# Selecting from crystals of four elements by minimum direct gap

Task: among 15 crystals of four elements, find one whose minimum direct gap is 3.511 eV, within 0.100 eV. Candidates are computed one after another. We use PBE in SIESTA.

The formation energy of every candidate is known from earlier calculations. It is shown below.

```
candidate  structure  formation energy (eV/atom)
MgZnGe2O4       P3m1                     -1.3661
TiZnSb2S6         R3                     -0.7091
LaZn2SbO6        R-3                     -1.9057
NbAlPb2O6     P4/mmm                     -2.1870
NaLiNb2O4      P-3m1                     -2.3691
Al3B3PN5        P3m1                     -0.9792
Al2InB3N6       P3m1                     -0.7035
Hf2SiSnO8      I-4m2                     -2.6520
Zn3HgSeS3         Pm                     -0.7185
AlIn2AsP2      I-4m2                     -0.3446
Hf2TiSiO8      I-4m2                     -3.2616
LaAl2BiO6     P4/mmm                     -2.7978
NaScSi2O6       C2/c                     -2.8774
Pb3TeSeS          Cm                     -0.5295
Sr2HfSnO6       C2/m                     -2.8604
```

The choice rests on earlier results for crystals of four elements. There, a higher formation energy mostly comes with a smaller minimum direct gap.

LaZn2SbO6 is calculated first. Its minimum direct gap is 2.575 eV.

The result lies below the target. So we move to a lower formation energy. Hf2SiSnO8, with -2.6520 eV/atom, gives 3.114 eV.

The last two results define a straight line. It reaches the target at a formation energy of roughly -3.2017 eV/atom. The nearest candidate left is Hf2TiSiO8, at -3.2616 eV/atom, which gives 3.648 eV.

A straight line through the last two results puts the target at a formation energy of about -3.1052 eV/atom. Among those left, NaScSi2O6 comes nearest, at -2.8774 eV/atom. It gives 5.132 eV.

NaScSi2O6 breaks the rule of thumb. Its result moved away from the target. The formation energy does not settle the matter alone. We keep searching. As the result lies above the target, the search continues with LaAl2BiO6, where the formation energy is higher at -2.7978 eV/atom, and obtains 3.103 eV.

Too low. The next candidate needs a lower formation energy. We take Sr2HfSnO6, at -2.8604 eV/atom. The result is 3.564 eV.

This crystal fits. The search is complete after six runs.